**Finding the biaxial strain in the (001) plane at which Sc2GeTe3Se (Imm2) reaches a target volume per atom**

Question: at which biaxial strain in the (001) plane does the volume per atom of Sc2GeTe3Se (Imm2) reach 27.346 Å³, within 0.006 Å³? Calculations with SevenNet-l3i5 in SevenNet answer it. Runs are possible only at -3.6, -2.4, -1.2 and 0 %.

We start at 0 % and get 27.941 Å³. Because stretching a crystal usually gives it more volume, a value that is too high calls for a step toward −2.4 %. That run yields 27.330 Å³.

With the target between the values at −2.4 % and 0 %, the next setting is −1.2 %, between the two. It yields 27.346 Å³. The result is close enough to the target of 27.346 Å³. The search stops here.

In order of execution, the runs are as follows.

| strain (%) | volume per atom (Å³) |
|---|---|
| 0 | 27.941 |
| −2.4 | 27.330 |
| −1.2 | 27.346 |